The aim is to find the pressure at which BaO (rock salt) has a shortest interatomic distance of 2.65 Å, to within 0.01 Å. The runs use PBE in the unnamed code. The choice is limited to -2, -1, 0, 2.1, 4.5, 9, 15, 22.5 and 30 GPa. Settings in between can't be run.

The first run, at 0 GPa, gives 2.79 Å. We are too high at the moment. Since pressure usually brings the atoms closer together, 4.5 GPa is the sensible next step. It comes out at 2.73 Å.

A straight line through the last two runs reaches the target at about 10.5 GPa. The nearest available setting is 9 GPa, which gives 2.69 Å. Drawing a straight line through the last two results gives roughly 13.5 GPa. The nearest setting we can use is 15 GPa, and it gives 2.65 Å. That is within the tolerance, so the search stops here.